Candidates among crystals that contain selenium for a set band gap

The target is a band gap of 2.2 eV with a tolerance of 0.1 eV, among 11 crystals that contain selenium. Calculations use PBE0@PBE in GPAW, one candidate at a time. Structure relaxation had been done beforehand with PBE. The table lists the known mean atomic mass of every candidate.

| candidate | structure | mean atomic mass (u) |
|---|---|---|
| Li4GaIn3Se8 | R3m | 67 |
| ZnCd3Se3S | Pm | 84 |
| CsNaSe | P4/nmm | 78 |
| BaMgTeSe | R3m | 92 |
| Mg4Se3S | Pm-3m | 46 |
| Zn2Pb4Te5Se | Pm | 140 |
| MgZnSe2 | R3m | 62 |
| Zn3TeSeS | P3m1 | 72 |
| MgCd2Te2Se | P3m1 | 97 |
| CdSe | zinc blende | 96 |
| NaLaSeO | R3m | 64 |

Earlier results for crystals that contain selenium show that those with a higher mean atomic mass mostly have a smaller band gap. This guides the choice.

We begin with Mg4Se3S. Its band gap comes out as 3.4 eV. The value is too high. Moving to a higher mean atomic mass, we take ZnCd3Se3S, whose mean atomic mass is 84 u, and obtain 2.2 eV. The result meets the target, so this crystal ends the search.